# Finding the pressure that gives TaSbO5 (I4mm) a chosen band gap

The question is which pressure gives TaSbO5 (I4mm) a band gap of 2.173 eV, with a tolerance of 0.001 eV. Runs with PBEsol in VASP 6.6.1 settle it. We can run the calculation only at 0, 2.5, 5 and 7.5 GPa.

At 5 GPa, the starting point, the calculation yields 2.170 eV.

Too low a value and only one run leave the direction open. A second calculation at 0 GPa returns 1.964 eV.

Moving the wrong way on the last step, we switch to 7.5 GPa, on the other side, and find 2.173 eV.

With this value inside the tolerance, the search stops. It takes three runs in all.

The table that follows records each of these runs, arranged in the order in which they took place.

```
pressure (GPa)	band gap (eV)
5	2.170
0	1.964
7.5	2.173
```